Searching crystals of two elements for a given Fermi velocity

Goal: find, among 10 crystals of two elements, a crystal with a Fermi velocity of 3.74 ×10⁵ m/s, within 0.10 ×10⁵ m/s. We run PBEsol in GPAW on one candidate at a time. For each candidate, the volume per atom is already known from earlier calculations, as shown in the table.

```
candidate	structure	volume per atom (Å³)
Fe3Ni	P4/mmm	11.176
YTl3	Cu3Au type	25.303
VC	rock salt	8.800
AlSb	P6_3/mmc	27.882
WC	wurtzite	12.351
IrRu3	Pmm2	13.487
CuS	zinc blende	16.963
CuPt	CsCl type	13.250
ZrAg	R-3m	19.117
MnAl	CsCl type	12.439
```

In crystals of two elements, the trend from earlier results is that the Fermi velocity is mostly higher where the volume per atom is larger. We'll let that guide the choice.

The first candidate is MnAl, which gives 2.67 ×10⁵ m/s.

This is too low. A crystal with a larger volume per atom is next. This is ZrAg, with a volume per atom of 19.117 Å³. It gives 3.77 ×10⁵ m/s.

This one meets the target of 3.74 ×10⁵ m/s within the tolerance, which makes it the crystal we were after.